The search covers 12 crystals of space group Pm, looking for an effective hole mass of 0.902 mₑ within 0.050 mₑ. I calculated the effective hole mass for one candidate at a time, with PBE in VASP.

Earlier calculations give the band gap for every candidate, listed here:

| candidate | band gap (eV) |
|---|---|
| Lu2Y2N3F3 | 1.97 |
| ZnCd5Se5S | 0.51 |
| SiGe2SnO8 | 1.40 |
| Al3Ga3In2N8 | 1.00 |
| Pb8Te3Se3S2 | 0.75 |
| KLiTe2H2 | 2.31 |
| BaTiSnPbO6 | 2.01 |
| Cu5AgI6 | 1.06 |
| YScAl4N6 | 1.46 |
| MgZnGe2O4 | 2.17 |
| Ga2Tl2SeS3 | 1.02 |
| Mg3Cd5Te8 | 1.13 |

The choice is guided by earlier results for crystals of space group Pm: in those, a larger band gap mostly came with a larger effective hole mass. For the first run I took Pb8Te3Se3S2, and the result is 0.544 mₑ. Too low, so the next choice is a crystal whose band gap is larger. That is Mg3Cd5Te8, at 1.13 eV, and it comes out at 0.246 mₑ. This time the rule of thumb failed: Mg3Cd5Te8 ended up further from the target. Clearly there is more to it than the band gap, but the search continues. Since the value falls short, the next candidate is Lu2Y2N3F3, whose band gap of 1.97 eV is larger. The result is 0.913 mₑ. This crystal is the answer, since its result is within the tolerance of the target.